In this section, the pressure was sought at which the minimum direct gap of K3Sb (Fm-3m) reached 1.395 eV to within 0.040 eV. The runs were made with LDA in the unnamed code. Calculations could be performed at 0, 1, 2, 3 and 4 GPa, and at these settings alone.

A first run was made at 0 GPa. It gave 0.974 eV. The opening run sat at the limit of the available settings and fell short of the target. With every remaining setting lying on one side, 1 GPa followed and gave 1.208 eV. By a linear estimate through the last two points, the target lay at about 1.8 GPa. At 2 GPa, the nearest setting that could be used, the result was 1.415 eV. The result was therefore close enough to the target of 1.395 eV, and no further runs were made.